### Searching crystals of four elements for a target formation energy

One candidate at a time, calculations with r2SCAN in the unnamed plane-wave code determine the formation energy until one of 11 crystals of four elements gives -0.542 eV/atom within 0.100 eV/atom.

Each candidate already has a calculated mean nearest-neighbour distance from earlier work, listed here:

```
candidate   structure  mean nearest-neighbour distance (Å)
YSc4GaN6           C2                                2.216
SrGa2Ge2O8        P-3                                1.807
WMoGeC           P3m1                                2.303
In5Sb2AsP2        R3m                                2.636
Sc2AlBiO6       P-6m2                                2.035
LiBiTeO6         Imma                                2.008
Ga6Sb2AsP3       P3m1                                2.422
SrVNiAs2        I-4m2                                2.593
Sr2MgWO6         I4/m                                2.072
Ti2VSi4Ge2       C222                                2.550
AlGaInN3         P3m1                                1.948
```

For crystals of four elements, earlier results link a larger mean nearest-neighbour distance to a higher formation energy in most cases. The choice of the next candidate follows this trend.

A calculation for WMoGeC, the first candidate, gives a formation energy of 0.074 eV/atom. Since the value lies above the target, the search picks Sr2MgWO6, whose mean nearest-neighbour distance of 2.072 Å is smaller. It gives -3.020 eV/atom. The last two results, joined by a straight line, point to a mean nearest-neighbour distance of about 2.257 Å. YSc4GaN6 (2.216 Å) lies nearest and gives -1.736 eV/atom. The search ends without a match. The results so far and the rule that guides the search place the wanted crystal at a mean nearest-neighbour distance between 2.216 Å and 2.303 Å, but no untried candidate falls in that range. The closest result belongs to WMoGeC, at 0.074 eV/atom.